Goal: find the biaxial strain in its plane at which the work function of VClO (single layer) reaches 5.38 eV, within 0.02 eV. Calculated with PBEsol in GPAW 26.7.0. Settings are limited to -2.4, -1.2, 0, +1.2 and +2.4 %. Other values cannot be run.

First calculation at 0 % gives 5.22 eV. Too low. One run does not show which way to go. Second run at +1.2 %: 5.31 eV.

From a straight line through the last two results: about +2.1 %. Nearest setting, +2.4 %, gives 5.39 eV. This is within the tolerance of the target. The search ends.